**Finding the share of Sb replaced by As that gives InAlSb2 (P-4m2) a wanted volume per atom**

At which share of Sb replaced by As does the volume per atom of InAlSb2 (P-4m2) reach 28.4 Å³, within 0.3 Å³? We answer this with PBEsol calculations in VASP. Keep in mind that runs can be done at 0, 25, 50, 75 and 100 % and nowhere in between.

The search begins at 75 %, which gives 26.9 Å³. That is too low, and one run does not show which way to go, so we try 25 %. It gives 30.1 Å³. A linear estimate from the last two runs points to about 52 %, so we run at 50 %, the closest setting, and get 28.5 Å³. This meets the target within the tolerance, and the search ends.

For reference, the table gives every run in the order in which it was done.

\begin{tabular}{lr}
\hline
share replaced (\%) & volume per atom (Å³) \\
\hline
75 & 26.9 \\
25 & 30.1 \\
50 & 28.5 \\
\hline
\end{tabular}